# Finding the strain along [001] under uniaxial stress at which Ba2ZrSnO6 (P4/mmm) reaches a given band gap

Ba2ZrSnO6 (P4/mmm): which strain along [001] under uniaxial stress gives a band gap of 4.247 eV, to within 0.020 eV? Calculations with HSE06@PBE in GPAW should answer this. These calculations use geometries relaxed earlier with PBEsol. The available settings are -3, -2, -1 and 0 %. No runs are possible between or beyond them.

Run 1, at 0 %, gives 3.961 eV.

A value below the target at the end of the range leaves only one direction open. The run with −2 % comes next and gives 4.240 eV.

This is close enough to 4.247 eV, so the search ends here, after two runs.